**Controlling the volume per atom of SiO2 (P3_121) through the biaxial strain in the (0001) plane**

The question is at which biaxial strain in the (0001) plane the volume per atom of SiO2 (P3_121) reaches 13.6 Å³, within 0.1 Å³. Calculations with PET-OMAD-S in UPET provide the answer. Calculations are available only at 0, +1.5, +3 and +4.5 %, so the search is confined to these settings.

Starting at +4.5 %, the calculation gives 14.1 Å³. Because stretching a crystal usually gives it more volume, a result that is too high points to the side of the range where +1.5 % lies, and the run at that setting gave 13.2 Å³.

A linear estimate based on the two most recent runs places the target near +2.8 %, so the next calculation is made at +3 %, the closest available setting. It yields 13.6 Å³. This lies within the tolerance, and the search ended there.